**Selection among crystals of space group P2_1/m that contain nitrogen by lattice parameter c**

To identify which of 12 crystals of space group P2_1/m that contain nitrogen has a lattice parameter c of 7.943 Å within 0.060 Å, we compute the lattice parameter c of individual candidates sequentially with MACE-MPA-0+D3(BJ) in MACE.

The mean atomic mass of each candidate, already known, is listed below.

| candidate | mean atomic mass (u) |
|---|---|
| SiGeSnN4 | 39.4 |
| Ge2SiN4 | 32.8 |
| Si2GeN4 | 26.4 |
| GeSn2N4 | 52.3 |
| HfTiN2Cl2 | 54.2 |
| Ge2SnN4 | 45.7 |
| BaCSIN | 64.5 |
| H6C6Br3N | 20.7 |
| ZrSi2N4 | 29.1 |
| BaCSNCl | 46.2 |
| ScAlInN3 | 38.1 |
| ScGaInN3 | 45.3 |

For crystals of space group P2_1/m that contain nitrogen, prior data suggest that the mean atomic mass and the lattice parameter c rise together: a higher mean atomic mass mostly coincides with a larger lattice parameter c. This relation is used to guide the search.

The first candidate is Si2GeN4, with a calculated lattice parameter c of 7.766 Å.

The result being too low, the search proceeds to ZrSi2N4, whose mean atomic mass of 29.1 u is higher. It returns 7.850 Å.

The linear estimate based on the preceding two results gives a mean atomic mass of roughly 32.1 u. We therefore calculate Ge2SiN4 (32.8 u), the closest remaining candidate, and obtain 7.908 Å.

This identifies the crystal sought, and no further candidates need to be examined.